### Finding the share of Ge replaced by C that gives Ge (diamond) the Debye temperature I want

The aim is to locate the share of Ge replaced by C for which the Debye temperature of Ge (diamond) comes to 2295.7 K within 90.0 K, using r2SCAN in the unnamed code. The calculations can only be done at 0, 25, 50, 87.5 and 100 %, not at values in between.

The first run, at 0 %, gives 373.7 K.

The first run used the setting at the very end of the range, and its result was too low, so the search continued with the settings on the only side left, beginning with 25 %. It gave 474.9 K.

The last step went the right way but not far enough, so the next run is further on at 87.5 %, giving 1441.9 K.

The change was in the right direction, though not enough of it, so the next run continues to 100 %. The result is 2271.3 K.

This is close enough to the target of 2295.7 K, and the search ends after four runs.

For reference, here are all the runs described above, in the order I made them:

| share replaced (%) | elastic Debye temperature (K) |
|---|---|
| 0 | 373.7 |
| 25 | 474.9 |
| 87.5 | 1441.9 |
| 100 | 2271.3 |